Crystal selection by band gap among crystals of space group P2_1/c

Among 8 crystals of space group P2_1/c, a crystal with a band gap of 3.3 eV (tolerance 0.1 eV) is sought. Each candidate is calculated separately with PBE in GPAW 26.7.0.

Table: formation energy of each candidate, taken from earlier calculations.

```json
[
  {"candidate": "ZnP2", "formation energy (eV/atom)": -0.27},
  {"candidate": "TiO2", "formation energy (eV/atom)": -2.96},
  {"candidate": "TaNO", "formation energy (eV/atom)": -1.89},
  {"candidate": "Na2ZnTe2", "formation energy (eV/atom)": -0.74},
  {"candidate": "Rb2BaSrBr6", "formation energy (eV/atom)": -2.11},
  {"candidate": "K2SnCl6", "formation energy (eV/atom)": -1.52},
  {"candidate": "SnSe2O6", "formation energy (eV/atom)": -1.04},
  {"candidate": "Ba2Bi2O5", "formation energy (eV/atom)": -1.89}
]
```

Earlier results for crystals of space group P2_1/c show that those with a higher formation energy mostly have a smaller band gap. This guides the choice of candidates.

1. For Rb2BaSrBr6, the first crystal calculated, the band gap comes out as 4.4 eV.
2. To lower the result, SnSe2O6 is chosen, whose formation energy is higher (-1.04 eV/atom). Its value is 3.3 eV.

The result agrees with the target of 3.3 eV within the tolerance. This crystal is therefore the one sought, found after two runs.